The share of Al replaced by Sc required for a given lattice parameter c of AlN (P4_2/mnm)

The question considered here is at which share of Al replaced by Sc the lattice parameter c of AlN (P4_2/mnm) reaches 3.59 Å, to within 0.02 Å. It is answered by calculations with optPBE-vdW in VASP. Calculations can be performed only at the following settings: 0, 25, 50, 75 and 100 %.

The first run, at 25 %, gives 3.21 Å. As the result is too low and its dependence on the setting is not yet known, a second run is carried out at 0 %. The value obtained is 3.12 Å. The last step went in the wrong direction, so the next run is made on the other side, at 50 %. It gives 3.30 Å. Proceeding further in the same direction, the next run is made at 75 %. It gives 3.43 Å. The direction was right, the distance too small. A run at 100 %, beyond the last setting, gives 3.60 Å. The result is thus close enough to the target, and the search is complete after five runs.